We want to know the biaxial strain in the (0001) plane for which the strain normal to the plane of Mn3Ga2InNi6 (P-3m1) comes to 0.910 % within 0.200 %. Calculations with MACE-MPA-0, carried out in MACE, will tell us. You are limited to the settings -2.4, -1.2, +1.2 and +2.4 %, and no runs can be made at values in between.

The first calculation, at −2.4 %, yields 2.280 %. Our current result is too high, and we know that a crystal that is stretched in a plane usually gets thinner across it. This tells us which side of the range to search, and the next run, with +1.2 %, gives −0.756 %. Fitting a straight line through the last two runs, we expect the target at about −0.8 %, so the next run is at −1.2 %, the nearest possible setting. It gives 1.001 %. This meets the target of 0.910 % within the tolerance, and the search is complete.

The runs discussed so far are summarised below, in the sequence in which they were performed.

| strain (%) | normal strain (%) |
|---|---|
| −2.4 | 2.280 |
| 1.2 | −0.756 |
| −1.2 | 1.001 |